The aim is to find, among 12 crystals that contain niobium, one with a longitudinal speed of sound of 8.49 km/s ± 0.20 km/s. Candidates are calculated one by one with PBEsol in the unnamed code.

The mean atomic mass of each candidate is already known. It is listed below.

```
candidate	structure	mean atomic mass (u)
Nb2P3	P-6m2	55.7
NbCrN2	Imma	43.2
TaNbW2	P4/mmm	160.4
Nb8Ru	I4/mmm	93.8
Nb2VC3	P-3m1	45.5
ZrNbC2	Pmmn	52.0
NbMo2	P-3m1	94.9
MgNbPt2	P4/mmm	126.8
ZrTi2NbN4	R3m	42.0
YNbN2	P6_3/mmc	52.5
Nb2V3Mo	R-3m	72.4
LaNbSe4	C2/c	91.3
```

Earlier results for crystals that contain niobium show that those with a higher mean atomic mass mostly have a lower longitudinal speed of sound. This guides the choice.

A first calculation on MgNbPt2 gives 4.76 km/s. To bring the value up, a crystal with a lower mean atomic mass is chosen. This is ZrNbC2 (52.0 u), which gives 8.59 km/s. This crystal matches the target. No further candidates are needed.